Adjusting pressure to reach a target volume per atom for Cr2FeS4 (spinel)

This search looks for the pressure at which the volume per atom of Cr2FeS4 (spinel) equals 16.45 Å³ within 0.08 Å³. Each run is a PBE calculation in Quantum ESPRESSO 7.5. In this workflow I am limited to the settings 0, 2.5, 5 and 10 GPa.

The first run, at 10 GPa, gives 15.66 Å³.

So far the result has been too low. Pressure lowers the volume per atom, which is why I chose 2.5 GPa for the next run. The result was 16.85 Å³.

Drawing a straight line through the last two points, I expect the target at about 5.0 GPa. The run at 5 GPa, the nearest setting, gives 16.42 Å³.

The search is complete after three runs, as the result falls within the tolerance.